The question is at which shear strain between [110] and [001] the band gap of C (diamond) reaches 3.81 eV, within 0.01 eV. We answer it with PBEsol calculations in VASP. For this question, the choice is limited to 0, +1.5, +3 and +4.5 %, since those are the only settings at which runs are possible.

The first run, at 0 %, gives 4.02 eV. Starting from an extreme setting, the first result was too high. Settings on that side are exhausted by definition, so we move inward to +3 %. The result there is 3.91 eV.

The last two runs suggest, by a straight line, a setting of about +5.7 %. At +4.5 %, the closest available, the result is 3.81 eV. That result is close enough to the target, and the search ends.

The runs described above are listed here in the order in which they were carried out.

```
strain (%)  band gap (eV)
0                    4.02
3                    3.91
4.5                  3.81
```